Here is the search for a band gap of 1.8 eV, within 0.1 eV, among 11 crystals of space group P31m that contain sulfur. The band gap was calculated for one candidate at a time, with PBE in VASP 6.6.1.

The candidates' formation energies, from calculations done earlier, are set out in this table:

```
candidate      formation energy (eV/atom)
Mg3Cd3TeSe2S3                     -0.8989
Mg3Cd3Se5S                        -0.9510
Mg3Cd3Te5S                        -0.7222
Cd3Hg3Te2SeS3                     -0.3411
Mg3Cd3SeS5                        -1.0096
Zn5CdS6                           -0.7676
Cd6TeSe2S3                        -0.5797
Li4CS6O                           -0.4544
Zn6Te3Se2S                        -0.5552
Mg3Cd3TeS5                        -0.9543
Zn3Hg3Te2Se3S                     -0.3721
```

I chose candidates with one trend in mind: in earlier results for crystals of space group P31m that contain sulfur, those with a higher formation energy tend to have a smaller band gap.

1. First up was Mg3Cd3TeSe2S3, at 1.4 eV.
2. That is too low, so the next candidate had a lower formation energy: Mg3Cd3SeS5, at -1.0096 eV/atom. It gave 1.7 eV.

So this is the crystal in question, and the search ended after two runs.